The lattice parameter a of Si3Ge2PbC2 (P3m1) was calculated with tblite at the GFN1-xTB level for several values of the pressure, until a value of 3.2397 Å was reached within 0.0030 Å. The available settings are restricted to 0, 2, 4 and 6 GPa.

The first calculation, performed at 0 GPa, yielded 3.2581 Å.
The value obtained so far was too high. Since pressure usually shortens the lattice parameters, the search moved to 4 GPa, which gave 3.2257 Å.
A straight line through the last two runs reaches the target at about 2.3 GPa. The nearest available setting, 2 GPa, gave 3.2413 Å.
This result agrees with the target within the tolerance, so that no further runs were required.